### Thickness of a hydrogen-capped film with (110) faces required for a chosen band gap in SiGe (zinc blende)

Target: a band gap of 1.8 eV for SiGe (zinc blende), to within 0.1 eV, by varying the thickness of a hydrogen-capped film with (110) faces. Calculations were done with r2SCAN in the unnamed code. We can carry out calculations at 5.9, 9.9, 13.9 and 17.8 Å, and at no other settings.

At 13.9 Å the result is 1.1 eV.

The value lies below the target, so a second point at 17.8 Å was calculated to fix the direction. It gives 1.0 eV.

The result moved away from the target, so the next run is at 9.9 Å, in the opposite direction, giving 1.3 eV.

The change was in the right direction but too small, so the next run is at 5.9 Å, giving 1.8 eV.

This is close enough to 1.8 eV, and the search ends after four runs.

The runs described above are listed below in the order in which they were carried out.

<table>
<tr><th>thickness (Å)</th><th>band gap (eV)</th></tr>
<tr><td>13.9</td><td>1.1</td></tr>
<tr><td>17.8</td><td>1.0</td></tr>
<tr><td>9.9</td><td>1.3</td></tr>
<tr><td>5.9</td><td>1.8</td></tr>
</table>